This section determines the biaxial strain in the (001) plane at which the density of GePb5O8 (P-1) reaches 8.852 g/cm³, within 0.010 g/cm³, using rev-vdW-DF2 calculations in VASP 6.6.1. Calculations are available only at the settings -2, -1, 0, +1 and +2 %.

The search begins at 0 %, where the result is 8.972 g/cm³. It is known that stretching a crystal usually lowers its density. As the result so far is too high, the search moves to +1 %, where the value is 8.905 g/cm³. A straight line through the last two runs reaches the target at about +1.8 %. The nearest available setting is +2 %, which gives 8.847 g/cm³. This value lies within the tolerance of the target, so the search stops here.

The table below collects the runs described above in chronological order.

```
strain (%)  density (g/cm³)
0                     8.972
1                     8.905
2                     8.847
```